# The volume per atom of MgZnSi2N4 (Pc) as a function of strain along [010] under uniaxial stress

The question for MgZnSi2N4 (Pc) is which strain along [010] under uniaxial stress puts its volume per atom at 10.477 Å³, allowing 0.010 Å³ either way. We find out with PBEsol calculations in GPAW. Only the settings -1.2, 0, +1.2 and +2.4 % were available for the calculations.

The search begins at +2.4 %, with a result of 10.627 Å³. The value so far is too high. Since stretching a crystal usually gives it more volume, the next setting should lie on the side that corrects this, so we try 0 %, which gives 10.503 Å³. Still short of the target after a step in the right direction, we move on to -1.2 % and get 10.441 Å³. Between the neighbouring settings -1.2 % and 0 %, the result passes from one side of 10.477 Å³ to the other, yet neither value is within the tolerance. We therefore keep 0 %, which gives 10.503 Å³. A straight line through the two results suggests that the target would be met at about -0.5 %.